**Which biaxial strain in the (0001) plane gives ScAlInN3 (P3m1) the wanted in-plane stress**

The task was to set the biaxial strain in the (0001) plane so that ScAlInN3 (P3m1) had an in-plane stress of 4.2 GPa, within 0.5 GPa. Calculations with PET-OMAD-S in UPET answered it. We could run the calculations at -1, -0.5, +0.5 and +1 % and at no other settings.

The first run was at −1 %. It gave −5.1 GPa. More stretching needs more tensile stress. The value so far was too low, so this fixed the side to search. We ran −0.5 % and obtained −2.4 GPa. The linear estimate from the last two runs was about +0.72 %. The nearest setting we could use was +0.5 %. There the value was 2.3 GPa. Fitting a straight line to the last two points gave about +0.90 %. At +1 %, the nearest available setting, the value was 4.5 GPa. The target of 4.2 GPa was met at +1 %, with 4.5 GPa. That took four runs.